Using Quantum ESPRESSO with PBEsol, we determine the pressure at which the maximum zone-centre phonon frequency without LO shift of SiGeO4 (Cmmm) comes to 900.45 cm⁻¹, allowing a tolerance of 1.00 cm⁻¹. Runs are limited to 0, 1.5, 3 and 6 GPa, and no intermediate settings are available.

At 3 GPa, the starting point, the result is 886.18 cm⁻¹. The value falls short of the target. Since one run alone does not indicate the direction, we try 6 GPa next and obtain 900.08 cm⁻¹. This agrees with the target of 900.45 cm⁻¹ within the tolerance, and the search ends after two runs.